Among 10 crystals of three elements, which one has a maximum zone-centre phonon frequency without LO shift of 205.0 cm⁻¹ (within 20.0 cm⁻¹)? We compute candidates singly with PBE in the unnamed plane-wave code.

From earlier calculations we already know the bulk modulus of every candidate. The table collects these values.

| candidate | structure | bulk modulus (GPa) |
|---|---|---|
| Ge4Se3S | Pm-3m | 59 |
| BaCa4Si3 | P4/mmm | 37 |
| Na3CuCl4 | P-43m | 22 |
| Sc2HgS4 | P-42m | 27 |
| MgZnO2 | P-4m2 | 121 |
| Sc2VN3 | P-3m1 | 233 |
| Ti2Nb3N5 | R-3m | 295 |
| ScAlO3 | R3c | 179 |
| PtRhPb4 | I422 | 77 |
| Sc2AlN3 | Immm | 208 |

Among crystals of three elements, a higher bulk modulus mostly goes with a higher maximum zone-centre phonon frequency without LO shift, according to earlier results. This guides our choice of candidates.

The search begins with Sc2HgS4 and obtains 334.1 cm⁻¹. We need a lower bulk modulus and take Na3CuCl4, with 22 GPa. It returns 205.8 cm⁻¹. This meets the target 205.0 cm⁻¹, so this crystal is the one we look for. The search ends after two runs.